# Search over biaxial strain in the (110) plane for the wanted density of BaSnO3 (cubic perovskite)

We want the biaxial strain in the (110) plane at which the density of BaSnO3 (cubic perovskite) comes to 6.819 g/cm³, give or take 0.020 g/cm³, and we are finding it with PBE in GPAW. Runs are only possible at -2.4, -1.2, 0, +1.2 and +2.4 %.

First up is the run at 0 %, which gives 6.940 g/cm³. Our current value is too high, and stretching a crystal usually lowers its density. That tells us which side to search, so the next setting was +2.4 %, giving 6.708 g/cm³. The linear estimate from the two most recent runs is about +1.3 %, so we went to the nearest available setting, +1.2 %. That gives 6.823 g/cm³. That result falls inside the tolerance, which completes the search.